### On the pressure required for a prescribed mean nearest-neighbour distance of Sb (Pm-3m)

At which pressure does the mean nearest-neighbour distance of Sb (Pm-3m) attain 3.0319 Å, within a tolerance of 0.0010 Å? This question is addressed by LDA calculations in Quantum ESPRESSO. The set of settings at which runs were possible comprises 0, 0.5, 1, 1.5 and 2 GPa and no others.

The search starts at 1 GPa and returns 3.0244 Å. The value obtained so far is too low. Since pressure usually brings the atoms closer together, the next run used 0 GPa, which gave 3.0399 Å. A straight line through the last two runs reaches the target at approximately 0.52 GPa. The nearest available setting, 0.5 GPa, gives 3.0320 Å. This value lies within the tolerance, and the search therefore ends after three runs.